We have 9 crystals of space group Cm that contain oxygen and want one whose band gap is 2.0 eV, give or take 0.1 eV. The band gap is calculated with PBEsol in SIESTA, one candidate at a time. Before these calculations, we relaxed all structures with PBE. The mean atomic mass is already known for every candidate and is listed below.

| candidate | mean atomic mass (u) |
|---|---|
| Y3AlO6 | 38.97 |
| Sc2SiGeO7 | 27.51 |
| Y2TaAsO8 | 46.81 |
| TaNbO5 | 50.55 |
| NiSnBi2O6 | 69.14 |
| AlGa2InO6 | 37.72 |
| FeSnBi2O6 | 68.85 |
| ZnSnBi2O6 | 69.80 |
| Ga2SiGeO7 | 32.01 |

Among crystals of space group Cm that contain oxygen, a higher mean atomic mass has mostly gone with a smaller band gap in earlier results, so that is our guide here.

1. First up is Y3AlO6, with a band gap of 3.2 eV.
2. Too high. Going to a higher mean atomic mass, we tried TaNbO5 (50.55 u) and got 2.0 eV.

This crystal meets the target of 2.0 eV, which completes the search.